# Locating the biaxial strain in the plane normal to [001] that yields a desired minimum direct gap for ZrS2 (CdI2 type)

For ZrS2 (CdI2 type), we vary the biaxial strain in the plane normal to [001] until the minimum direct gap matches 1.29 eV to within 0.01 eV, calculated with PBE+D3(BJ) in the unnamed plane-wave code. Only the settings 0, +0.15, +1.94, +4.46 and +4.99 % are admissible for the calculations.

Starting from 0 %, the calculation gives 1.41 eV. The opening run at the edge of the range produced a value that is too high. With one side excluded, the search continues at +0.15 %, which yields 1.40 eV. From a straight line through the last two runs, the target lies near +1.80 %. Running at the nearest setting, +1.94 %, yields 1.29 eV. The search is complete after three runs, since this value matches the target within the tolerance.